I looked for the share of N replaced by As at which the density of states near the Fermi level of ZrN (rock salt) reaches 0.48 states/eV per atom, within 0.01 states/eV per atom, by calculating it with r2SCAN in the unnamed code. Only 0, 25, 50, 75 and 100 % can be used as settings.

At 0 %, the first calculation yields 0.32 states/eV per atom. The value from the first run, taken at an end of the range, was too low. The settings left to try all lie on the same side of it. Of these, 50 % is next, with a result of 0.44 states/eV per atom.

A straight line through the last two runs reaches the target at about 67 %. The nearest available setting is 75 %, which gives 0.48 states/eV per atom. That is close enough to the target of 0.48 states/eV per atom, and no further runs were needed.